Adjusting strain along [11-20] under uniaxial stress to reach a chosen volume per atom in Si3Ge7 (R3m)

Goal: a volume per atom of 21.61 Å³ (tolerance 0.02 Å³) for Si3Ge7 (R3m), by adjusting the strain along [11-20] under uniaxial stress. Method: PET-OMAD-S in UPET. The available settings are limited to -3, -2, -1 and 0 %, and I have no runs at any other value.

At 0 %, the first result was 21.84 Å³. At this point the result is too high. I know that stretching a crystal usually gives it more volume, so the next setting to try is −2 %. It gave 21.60 Å³. The result lies within the tolerance of the target, so no further runs are needed. I estimate by interpolation that exactly 21.61 Å³ is reached at about −1.92 %.